# Finding the thickness of a film with (11-20) faces that gives RbSbF6 (R-3) the wanted electron affinity

We look for the thickness of a film with (11-20) faces that gives RbSbF6 (R-3) an electron affinity of 3.98 eV, within 0.03 eV. Each run is an HSEsol calculation in VASP. Structure relaxation was a separate step. It used another method, r2SCAN. The available settings are 3.9, 7.7, 11.6 and 15.5 Å. No other values can be used.

The first run is at 3.9 Å. It gives 3.31 eV.
The result of the first run, at an end setting, is too low. This leaves settings on one side only. So 7.7 Å is the next choice. It gives 3.79 eV.
The step helped, but not enough. The next run is further on, at 15.5 Å. It gives 3.97 eV.
The result at 15.5 Å is 3.97 eV. This is close enough to 3.98 eV, so we stop here.